The search covers 15 crystals of four elements and looks for a longitudinal speed of sound of 3.278 km/s within 0.100 km/s. Each candidate is calculated in turn with SevenNet-l3i5 in SevenNet 0.13.0. Each candidate's mean nearest-neighbour distance, as obtained in earlier calculations, is given here.

| candidate | mean nearest-neighbour distance (Å) |
|---|---|
| KLaZr2O6 (P4/mmm) | 2.250 |
| MnCoNiPd (Pmmm) | 2.603 |
| TiTaNbSi6 (P2) | 2.564 |
| AlGa4AsP4 (R3m) | 2.387 |
| MgTiInC (P-6m2) | 2.408 |
| MgPbTeSe (R3m) | 2.949 |
| Ga2In2SbP3 (Cm) | 2.490 |
| Al6GaBP8 (F-43m) | 2.240 |
| CoNiRuSi6 (I4mm) | 2.336 |
| Sr4TiRuO8 (Cmmm) | 2.126 |
| TiCoRuSi6 (Imm2) | 2.381 |
| Sr2HfSnO6 (P4/m) | 2.193 |
| YCu2SiGe (I4mm) | 2.518 |
| LuTiSi2O7 (C2/c) | 1.726 |
| Ba2ScTiO6 (Fm-3m) | 2.192 |

Among crystals of four elements, earlier results show that a larger mean nearest-neighbour distance mostly goes with a lower longitudinal speed of sound. This guides the choice of candidates.

Run 1: Sr4TiRuO8, giving 6.234 km/s. The result lies above the target, so the search moves to a larger mean nearest-neighbour distance. MnCoNiPd, at 2.603 Å, gives 4.969 km/s. Since the value is too high, the next candidate is MgPbTeSe, whose mean nearest-neighbour distance is larger (2.949 Å). Result: 3.270 km/s. This crystal is the match, found after three runs.